Finding the biaxial strain in the (11-20) plane that gives SiC (P6_3mc) a chosen mean nearest-neighbour distance

This search asks which biaxial strain in the (11-20) plane gives SiC (P6_3mc) a mean nearest-neighbour distance of 1.878 Å, with a tolerance of 0.002 Å. The answer comes from a series of calculations with PET-OMat-S in UPET. Only -2.4, -1.2, 0, +1.2 and +2.4 % are available as settings for the runs, and any answer must be chosen from among them.

The first run is made at 0 % and gives a value of 1.894 Å.

With a value that is too high, we can use what physics tells us to pick the next setting. In this case stretching a crystal usually moves its atoms apart, which points toward −1.2 %, and that setting gives 1.878 Å. That result is close enough to the target, 1.878 Å, and the search ends after two runs.